### Finding the pressure at which CaMg2Sb2 (P-3m1) reaches the wanted elastic constant C33

We look for the pressure at which CaMg2Sb2 (P-3m1) has an elastic constant C33 of 89.4 GPa, within 2.0 GPa. All runs use PET-OMAD-S in UPET 0.3.1. Calculations can be run at 0, 2, 4, 6 and 8 GPa and at no other settings.

We start at 4 GPa and obtain 83.1 GPa.

This falls short of the target. To learn the direction, we run at 2 GPa and get 73.8 GPa.

A straight line through the last two results meets the target at about 5.4 GPa, so we run at the nearest available setting, 6 GPa, and get 90.4 GPa.

This is close enough to the target, and the search ends after three runs.